**Search over share of Ga replaced by Al for a target density in Ga2CdSe4 (I-4)**

Sought here is the share of Ga replaced by Al that gives Ga2CdSe4 (I-4) a density of 5.14 g/cm³ within 0.04 g/cm³. The values come from r2SCAN in VASP. Runs are possible only at 0, 25, 50, 75 and 100 %.

Starting at 50 % yields 4.78 g/cm³. That is too low, and one run does not show which way to go, so a second run follows at 100 %. It gives 4.39 g/cm³.

From the last two results, a straight line suggests roughly 4 %. The nearest choice is 0 %, which gives 5.16 g/cm³. This falls within the tolerance, so the search for 5.14 g/cm³ ends with three runs.